# Searching over the pressure for a target maximum zone-centre phonon frequency without LO shift in Ge2SeS (R-3m)

Here the aim is to adjust the pressure until the maximum zone-centre phonon frequency without LO shift of Ge2SeS (R-3m) comes within 1.0 cm⁻¹ of 211.3 cm⁻¹. Each run is a calculation with PBE in SIESTA 5.4.2. The available settings are limited to 0, 2, 4 and 6 GPa, and the answer must be sought among these.

The first run, at 0 GPa, gives 187.6 cm⁻¹. With the first run at an end of the range and its result too low, the remaining candidates lie on one side. 4 GPa is run next and gives 204.5 cm⁻¹. If we draw a straight line through the last two runs, it meets the target at roughly 5.6 GPa. We therefore take the nearest available setting, 6 GPa, and obtain 211.8 cm⁻¹. At 6 GPa we obtain 211.8 cm⁻¹, which is within the tolerance. The search is complete after three runs.